### Finding a crystal with a given band gap among crystals of space group Cm that contain nitrogen

Here the question is which of 8 crystals of space group Cm that contain nitrogen reaches a band gap of 1.82 eV within 0.07 eV, answered by calculating one candidate at a time with PBE in GPAW. Prior to computing the properties, each structure was relaxed with r2SCAN. The table that follows gives the mean atomic mass of each candidate, known in advance.

```
candidate   mean atomic mass (u)
TaNb2N3                    68.13
In3AsPN                    77.39
AlIn3N4                    53.43
MgGe2SnN4                  43.04
TaW2N3                     98.44
ZrTa3Nb2N3                 95.77
AlGa3P2N2                  40.76
Ga3AlN4                    36.52
```

For crystals of space group Cm that contain nitrogen, earlier results indicate that the band gap is mostly smaller where the mean atomic mass is higher. This relation was used to choose candidates.

The search opens with TaNb2N3, whose band gap comes out at 0.00 eV. Since the value is below the target, the next choice is AlGa3P2N2, whose mean atomic mass is lower at 40.76 u. The result is 0.41 eV. Since the value falls short, a candidate with a lower mean atomic mass comes next. That is Ga3AlN4 (36.52 u), which gives 2.52 eV. No crystal meeting the criterion was found. Taken together, the computed results and the search rule place the required mean atomic mass between 36.52 u and 40.76 u, and none of the candidates not yet computed lies in this window. The nearest value obtained was 2.52 eV, for Ga3AlN4.